Selecting a crystal by minimum direct gap from crystals that contain strontium

The task is to find, among 11 crystals that contain strontium, one with a minimum direct gap of 7.8 eV within 0.2 eV. Candidates are calculated one by one with r2SCAN+D3(BJ)-ATM in the unnamed plane-wave code.

From earlier calculations, the candidates have the following values of formation energy:

| candidate | structure | formation energy (eV/atom) |
|---|---|---|
| Sr2ScNbO6 | Fm-3m | -3.446 |
| SrHgPI | Pmm2 | -0.928 |
| SrCl2 | Pnnm | -2.863 |
| SrTiO3 | I4/mcm | -3.503 |
| SrCdO2 | P4/mmm | -2.108 |
| SrF2 | fluorite | -4.276 |
| Sr2TiO4 | I4/mmm | -3.398 |
| Sr2ZrTiO6 | I4/m | -3.557 |
| SrCa2As2 | P-3m1 | -1.419 |
| SrCaZn4P4 | C2/m | -0.845 |
| Sr2ZnAsP | Cmc2_1 | -1.150 |

Earlier results for crystals that contain strontium show that those with a higher formation energy mostly have a smaller minimum direct gap. This guides the choice among the candidates.

The first candidate is Sr2ScNbO6, with a minimum direct gap of 3.3 eV.

The result is too low. A crystal with a lower formation energy follows, Sr2ZrTiO6 at -3.557 eV/atom, and gives 3.2 eV.

The rule of thumb fails for Sr2ZrTiO6, whose result moved away from the target. The formation energy does not settle the matter alone. To raise the result, a crystal with a lower formation energy is taken: SrF2 (-4.276 eV/atom). Its result is 7.7 eV.

Its result meets the target of 7.8 eV within the tolerance, and the search among the crystals ends.